Using PET-OMat-S in UPET, I compute the Debye temperature of one candidate after another among 14 crystals of four elements until one is at 573.74 K to within 20.00 K. Listing the volume per atom of each candidate, taken from calculations done before:

| candidate | structure | volume per atom (Å³) |
|---|---|---|
| NbCrRu4N6 | P-3m1 | 9.75 |
| Zn5Cd2Te6S | R3m | 30.02 |
| Zr2Hf4C5N | Cm | 12.57 |
| Nb4BP2N | P-3m1 | 13.97 |
| YSc2AlN4 | Cmmm | 11.58 |
| CaMgAsI | Pmm2 | 37.37 |
| Cd6Te3Se2S | P31m | 32.37 |
| CaCoNiSi2 | I-4m2 | 15.14 |
| TiMo2SnS8 | C2/m | 21.08 |
| Sr2HfCrO6 | P4/mmm | 13.01 |
| Nb2CrMoN2 | P4mm | 12.00 |
| CaZn2CdO4 | Amm2 | 15.45 |
| TaCr3CN3 | P3m1 | 9.06 |
| Co2NiRhRu | Cm | 12.06 |

Among crystals of four elements, a larger volume per atom has mostly gone with a lower Debye temperature in earlier results, so I let that guide the choice.

For Co2NiRhRu, the first candidate, the result is 454.50 K. That is too low, so next is a crystal with a smaller volume per atom: TaCr3CN3, at 9.06 Å³. It gives 714.85 K. Linear estimate: volume per atom about 10.69 Å³. Nearest remaining: YSc2AlN4, 11.58 Å³. Result: 735.43 K. The result for YSc2AlN4 moved away from the target, against the rule of thumb, so the volume per atom is not all that counts. To bring the value down I chose Nb2CrMoN2, whose volume per atom of 12.00 Å³ is larger. Its result is 585.23 K. That matches 573.74 K within tolerance, so I have my crystal.